The question here is at which biaxial strain in the (001) plane the density of states near the Fermi level of TiRh (P4/mmm) reaches 1.280 states/eV per atom, within 0.007 states/eV per atom. We answer it with r2SCAN calculations in VASP. Runs can be done at 0, +1.2, +2.4 and +3.6 %, but not at any setting in between or beyond.

At 0 %, the first result is 1.134 states/eV per atom. Starting at one end of the range gave a value below what we want. From here the search can only go one way, so we try +2.4 %. The result is 1.216 states/eV per atom. A linear estimate from the last two runs points to about +4.3 %. We use +3.6 %, the nearest setting we can run, and obtain 1.281 states/eV per atom. That falls close enough to 1.280 states/eV per atom, and the search is done.